Calculations with PBE+D3(BJ) in VASP 6.6.1 are used to find the pressure for which AlBP2 (P-3m1) attains a mean nearest-neighbour distance of 2.0942 Å, to within 0.0020 Å. The settings considered here are restricted to 2, 4, 6 and 8 GPa.

A first calculation at 6 GPa gives 2.0718 Å. It is known that pressure usually brings the atoms closer together. With the current value too low, the calculation was therefore repeated at 2 GPa, which yielded 2.0954 Å.

The result is therefore sufficiently close to the target of 2.0942 Å, and no further runs were needed. Interpolated between the calculated points, exactly 2.0942 Å would be obtained at approximately 2.20 GPa.